The question is which of 12 crystals that contain gallium has a maximum zone-centre phonon frequency without LO shift of 530.2 cm⁻¹, within 20.0 cm⁻¹. The maximum zone-centre phonon frequency without LO shift is calculated for one candidate at a time with PET-OMAD-S in UPET 0.3.1. The bulk modulus of each candidate is known from earlier calculations and is listed below.

| candidate | bulk modulus (GPa) |
|---|---|
| GaInSbN (P3m1) | 68 |
| Sr6GaAs5 (P6_3/mcm) | 30 |
| LiGaS2 (P-3m1) | 66 |
| Ga3In3Sb5N (Cm) | 51 |
| GaAg6Sb (Pmm2) | 93 |
| Sc2AlGaN4 (P3m1) | 158 |
| Al2Ga2SbN3 (Pm) | 74 |
| GaAuO2 (R-3m) | 167 |
| Al2GaIn3As3P3 (Cm) | 65 |
| GaInTeS (Pmn2_1) | 29 |
| GaInN2 (R3m) | 148 |
| Sc5GaN6 (C2/m) | 194 |

For crystals that contain gallium, earlier results suggest that a higher bulk modulus mostly goes with a higher maximum zone-centre phonon frequency without LO shift, and the choice of candidates follows this.

The first candidate is GaInN2, and its maximum zone-centre phonon frequency without LO shift comes out as 642.1 cm⁻¹.

That is too high, so the next candidate should have a lower bulk modulus: Al2Ga2SbN3, with 74 GPa. It gives 771.7 cm⁻¹.

Against the tendency, Al2Ga2SbN3 moved the value away from the target. Bulk modulus is clearly not all that counts. I continue. Since the value is too high, a lower bulk modulus is needed. GaInTeS has 29 GPa and gives 289.6 cm⁻¹.

A linear estimate from the last two results gives a bulk modulus of about 51 GPa. The closest remaining candidate is Ga3In3Sb5N (51 GPa). Its result is 538.4 cm⁻¹.

That matches the target of 530.2 cm⁻¹, and the search stops after four runs.